We look for the biaxial strain in the (001) plane that brings the maximum zone-centre phonon frequency without LO shift of CaCdO2 (P4/mmm) to 408.91 cm⁻¹, to within 2.00 cm⁻¹, with PBE calculations run in Quantum ESPRESSO. No setting other than 0, +1.2, +2.4 and +3.6 % can be run.

The run at +2.4 % comes first and returns 398.89 cm⁻¹. The value falls short of the target. To find the direction, a second run is made at 0 %. It gives 375.95 cm⁻¹. A straight line through the last two runs reaches the target near +3.4 %. The nearest available setting is +3.6 %, which gives 409.52 cm⁻¹. The result is close enough to 408.91 cm⁻¹, and the search ends here.